For InSiPb (P6_3/mmc), the pressure is varied until the mean nearest-neighbour distance equals 3.0110 Å within 0.0010 Å. Each run is a PBEsol calculation in the unnamed plane-wave code. Calculations can be carried out for 0, 0.5, 1 and 1.5 GPa only, and at no other setting.

The first run, at 0 GPa, gives 3.0199 Å. Status: too high. Because pressure usually brings the atoms closer together, the search moves to 0.5 GPa, which yields 3.0109 Å.

This is within tolerance of the target, and the search ends. Interpolating between the runs places the exact value of 3.0110 Å near 0.494 GPa.